# NbMoSe4 (P-6m2): search over biaxial strain in the (0001) plane for a target in-plane stress

Goal: an in-plane stress of -3.7 GPa for NbMoSe4 (P-6m2), within 0.3 GPa, by tuning the biaxial strain in the (0001) plane. Calculations: PBE+D3(BJ) in VASP 6.6.1. The settings open to me are -1.6, -0.8, +0.8 and +1.6 %, and nothing else.

Starting at +0.8 %, I get 1.6 GPa. The current value is too high, and more stretching needs more tensile stress. That points me to -0.8 %, which came out at -1.7 GPa.

The linear estimate from the last two runs is about -1.77 %. I used -1.6 %, the closest setting, and got -3.5 GPa. That matches -3.7 GPa within tolerance. Done.